### Search for the pressure that gives Ga3InSe2S2 (P3m1) a target mean nearest-neighbour distance

Sought: the pressure at which the mean nearest-neighbour distance of Ga3InSe2S2 (P3m1) reaches 2.448 Å, within 0.002 Å. This is answered by calculations with PBE+D3(BJ) in VASP 6.6.1. Calculations are possible at 0, 1, 2, 3 and 4 GPa and at no other setting.

First, 0 GPa is tried, giving 2.457 Å.

The value so far is too high. Since pressure usually brings the atoms closer together, 2 GPa was run next. It gave 2.437 Å.

A linear estimate from the last two runs puts the target near 0.9 GPa. The closest setting available is 1 GPa, which gives 2.447 Å.

The target of 2.448 Å is met within the tolerance. The search is complete after three runs.